The question is which of 14 crystals of space group R3m has a volume per atom of 15.01 Å³, within 0.80 Å³. I calculate the volume per atom with PBE in VASP, one candidate at a time.

For each candidate I already have the mean atomic mass:

| candidate | mean atomic mass (u) |
|---|---|
| NaLiICl | 48 |
| GaIn3Bi2As2 | 123 |
| Sc3AlInN5 | 35 |
| LiFe3Co3SiGe3 | 54 |
| HfTi3MoN5 | 49 |
| InAu2BiSb2 | 160 |
| GaIn3Sb2P2 | 90 |
| B2PN | 17 |
| Ga5As2P3 | 59 |
| Ti13Ta9Ni8 | 91 |
| SmYCo17 | 65 |
| Ti5V2C2N5 | 31 |
| Sr3MgNi14 | 62 |
| TaNbSiC | 78 |

Earlier results for crystals of space group R3m show that those with a higher mean atomic mass mostly have a larger volume per atom. I used this to guide the choice.

1. For Ti13Ta9Ni8, the first candidate, I get 16.01 Å³.
2. Since the result is above the target, I picked a crystal with a lower mean atomic mass: GaIn3Sb2P2, at 90 u. It gives 29.89 Å³.
3. This is against the rule of thumb: GaIn3Sb2P2 lies further from the target than before. Other factors besides mean atomic mass play a part, so I keep searching. Since the result is above the target, I picked a crystal with a lower mean atomic mass: B2PN, at 17 u. It gives 8.87 Å³.
4. A linear estimate from the last two results points to a mean atomic mass near 38 u. The closest remaining crystal is Sc3AlInN5, at 35 u, which gives 11.23 Å³.
5. A straight line through the last two results puts the target at a mean atomic mass of about 64 u. Of the remaining candidates, SmYCo17 comes nearest (65 u), and it gives 12.72 Å³.
6. That is too low, so the next candidate should have a higher mean atomic mass. I chose TaNbSiC, whose mean atomic mass is 78 u. It gives 14.22 Å³.

This crystal meets the criterion, so I stopped after six runs.